# Locating the pressure at which BaClF (P4/nmm) attains a prescribed minimum direct gap

This section follows a search for the pressure that gives BaClF (P4/nmm) a minimum direct gap of 5.96 eV, within 0.01 eV, the minimum direct gap being calculated with LAK in VASP. It should be said that the structures were not relaxed in these calculations but had been relaxed beforehand with PBEsol. Runs are possible at no settings other than 0, 1.5, 3 and 6 GPa, so the question can be answered only to within the spacing of this set.

We begin at 0 GPa, where the calculation gives 5.99 eV.

The search began at an end of the available settings, where the result proved too high. With every remaining option on the opposite side, the natural next step was 3 GPa, and it produced 5.92 eV.

Taking the last two results as lying on a straight line gives an estimate of about 1.3 GPa for the target. The closest setting available is 1.5 GPa, where the calculation gives 5.96 eV.

The result falls within the tolerance of the target, and the search is complete after three runs.